For MoSe2 (P6_3/mmc), the minimum direct gap depends on the biaxial strain in the (0001) plane. Using LDA (VWN) in FLEUR, we search for the biaxial strain in the (0001) plane that gives 1.404 eV, within 0.007 eV. All structures had been relaxed with PBE+D3(BJ) before these calculations were made. Consider only 0, +0.5, +1 and +1.5 %, since runs at any other setting are not possible here.

The run at 0 % returns 1.456 eV. At the outermost setting the value is too high. The remaining candidates all lie on one side, and the next is +0.5 %. This run gives 1.408 eV. Since this agrees with the target 1.404 eV within the tolerance, the search stops here.